AlB2AsP2 (I-4m2): setting the c-axis lattice thermal conductivity at 300 K by way of the strain along [001] under uniaxial stress

For AlB2AsP2 (I-4m2), where does the c-axis lattice thermal conductivity at 300 K hit 65.56 W/(m K), to within 0.06 W/(m K), as we vary the strain along [001] under uniaxial stress? We find out with PBEsol in Quantum ESPRESSO 7.5. What we have to work with is a fixed set of settings, namely 0, +0.5, +1 and +1.5 %.

Our opening run at 0 % yields 66.79 W/(m K).

The first run lay at the limit of the available settings, and its value is too high. Of the settings left, +1 % is taken next. The result is 66.10 W/(m K).

A straight line through the last two runs reaches the target at about +1.78 %. The nearest setting we can use is +1.5 %, and it gives 65.53 W/(m K).

That is within the tolerance of the target, so the search stops here.